Screening crystals of space group I4mm that contain oxygen by volume per atom

Among 11 crystals of space group I4mm that contain oxygen, we look for one with a volume per atom of 12.63 Å³ within 0.10 Å³, calculating the volume per atom with PBEsol in the unnamed code for one candidate at a time.

The mean atomic mass of each candidate is already known and appears in the following table.

| candidate | mean atomic mass (u) |
|---|---|
| BaTi2PbO6 | 53.63 |
| ZrHfTi2Pb4O12 | 69.31 |
| Y4Cu4Se3SO4 | 58.92 |
| SrCaRuO4 | 41.82 |
| Ba3ZrOsO7 | 67.12 |
| Ba3SrNb2Al2O12 | 46.57 |
| Ca3ZrOsO7 | 42.81 |
| Sr3ZrOsO7 | 54.69 |
| SrMgOsO4 | 52.31 |
| SrZnRuO4 | 45.44 |
| Y2Bi3SbBr2O8 | 75.89 |

Among crystals of space group I4mm that contain oxygen, a higher mean atomic mass mostly goes with a larger volume per atom, according to earlier results. The search uses this to pick the next candidate. For the first candidate, SrZnRuO4, the calculation yields 12.44 Å³. The value falls short of the target, so we move to Ba3SrNb2Al2O12, whose mean atomic mass of 46.57 u is higher. It gives 12.50 Å³. To bring the result up, we take a crystal with a higher mean atomic mass, namely SrMgOsO4 at 52.31 u. Its result is 12.55 Å³. With this value within the tolerance, the search has found its crystal after three runs.